Calculations in UPET with PET-MAD-S 1.6 are used here. They should find the biaxial strain in the (001) plane at which CaH2CClO3 (C2/m) reaches a mean nearest-neighbour distance of 1.4241 Å, within 0.0010 Å. The choice of settings is fixed. Calculations can be done at -2, -1, 0, +1 and +2 %, and at no other values.

Run one is at 0 %. It yields 1.4117 Å. We know that stretching a crystal usually moves its atoms apart. The current value is too low. This points to +2 % as the next setting. The result is 1.4234 Å. Close enough. The target of 1.4241 Å is reached, and the search ends after two runs.